Among 11 crystals that contain cobalt, one with a longitudinal speed of sound of 4.182 km/s, within 0.040 km/s, is sought. The longitudinal speed of sound is calculated for one candidate at a time at the EAM level with LAMMPS.

The following table gives the mean atomic mass of each candidate, which is known in advance.

| candidate | structure | mean atomic mass (u) |
|---|---|---|
| FeCoPt2 | Pmm2 | 126.2 |
| Fe2Co3Cu2Pt7 | P4mm | 127.2 |
| Co3NiCu8Ag4 | P3m1 | 73.5 |
| Ta4Co2WMo | P4/nmm | 140.2 |
| FeCo6Pt7 | C2/m | 126.8 |
| CoAg | P2/m | 83.4 |
| Fe2CoPt | Pmmm | 91.4 |
| Fe6Co5Pt | Pmmm | 68.7 |
| FeCo2Ni | P-6m2 | 58.1 |
| CoCu2Ag | P2/m | 73.5 |
| Ta2CoMo | Heusler | 129.2 |

In previous results for crystals that contain cobalt, the mean atomic mass and the longitudinal speed of sound tend to move in opposite directions, so a higher mean atomic mass is taken to indicate a lower longitudinal speed of sound when candidates are selected.

For FeCo6Pt7, chosen as the starting candidate, the longitudinal speed of sound is found to be 4.417 km/s.

A higher mean atomic mass is sought next because the value is too high, and Ta4Co2WMo, with a mean atomic mass of 140.2 u, gives 4.029 km/s.

A linear estimate from the last two results puts the target near a mean atomic mass of 134.9 u. The nearest remaining candidate, Ta2CoMo, with 129.2 u, yields 4.207 km/s.

This result is within the tolerance, so this crystal was identified as the one sought.